### Finding the biaxial strain in the (001) plane that gives Rb2TeCl6 (Fm-3m) a chosen band gap

Let me now determine at which biaxial strain in the (001) plane the band gap of Rb2TeCl6 (Fm-3m) equals 2.514 eV to within 0.007 eV. I calculate it with PBEsol, running FLEUR MaX-R8.1. For the structures I relied on a prior relaxation with PBE, a separate method from the one behind these numbers. For this question I work with the settings -3.6, -2.4, -1.2 and 0 % only, because those are the ones at which a run can be done.

The first run, at 0 %, gives 2.603 eV. My first run used a setting at one end of the range, and the value came out too high. That leaves settings on one side only, so I try -2.4 % next, which gives 2.510 eV. This is close enough to the target of 2.514 eV, and the search ends after two runs.